The task is to find the biaxial strain in the (010) plane at which Sc3Zn2InO8 (Cm) has a band gap of 2.14 eV, within 0.01 eV. I use PBE calculations in CP2K for it. The available runs cover 0, +0.5, +1 and +1.5 %, with nothing in between.

I start at 0 % and get 2.22 eV. The first run was made at an extreme of the available settings, and the value obtained was too high. Only the settings on one side therefore remain, and +0.5 % is taken next. It gives 2.18 eV. A straight line through the last two results points to about +1.00 %. I run +1 %, the closest setting available, and it gives 2.14 eV. That result is close enough to 2.14 eV, and the search ends after three runs.